**Selection of a crystal by volume per atom from crystals that contain antimony**

Among 10 crystals that contain antimony, a crystal with a volume per atom of 15.152 Å³, within 0.600 Å³, was sought by calculating the volume per atom of one candidate after another with revPBE in VASP. Each candidate's mean atomic mass, which is known in advance, appears in the following table.

| candidate | mean atomic mass (u) |
|---|---|
| BaSb2O6 (P-31m) | 53 |
| Al2SbAs (P-4m2) | 63 |
| Sr3LiSbO6 (R-3c) | 44 |
| Sr4Sn2BiSbP4 (I4mm) | 87 |
| SnPbBiSb (R3m) | 164 |
| TaSbO5 (Amm2) | 55 |
| AlGaSbAs (P3m1) | 73 |
| Ni3Sb (Fm-3m) | 74 |
| BaNbSbO6 (P312) | 50 |
| Al2SbP (R3m) | 52 |

For crystals that contain antimony, earlier calculations indicate that the volume per atom is mostly larger where the mean atomic mass is higher. The search made use of this.

1. The search begins with Al2SbAs, which gives 27.221 Å³.
2. The result lies above the target, and the search moves to a lower mean atomic mass. For Sr3LiSbO6 (44 u) the calculation yields 14.920 Å³.

This crystal is therefore the one that was sought, and the search ended there.